Shear strain between [0001] and [1-100] and the mean nearest-neighbour distance of MnFeNi (P3m1)

In this example, runs with PBEsol in VASP 6.6.1 are made at different settings of shear strain between [0001] and [1-100] until the mean nearest-neighbour distance of MnFeNi (P3m1) lies within 0.0010 Å of 2.3401 Å. Calculations are available only at the following settings: 0, +1.8, +3.6 and +5.4 %.

At +1.8 %, the starting point, the result is 2.3615 Å. The value is too high. To learn which way it moves, a second run is made at +5.4 %, and the result is 2.3400 Å. This agrees with the target of 2.3401 Å to within the tolerance, which ends the search after two runs.